This search looks for the biaxial strain in the (10-10) plane that gives Ta2NbN3 (P-6) a strain normal to the plane of 0.7 %, within 0.1 %. All runs use PBEsol in Quantum ESPRESSO. The choice is limited to -2, -1, +1 and +2 %. Runs at other settings are not possible.

At -2 %, the first calculation gives 1.5 %. A crystal that is stretched in a plane usually gets thinner across it. The value so far is too high. So +1 % is tried next. It gives -0.7 %. The last two points on a straight line give about -0.9 % for the target. The run goes to -1 %, the nearest option, and gives 0.7 %. The target was 0.7 %. This result is within the tolerance. No further runs are needed.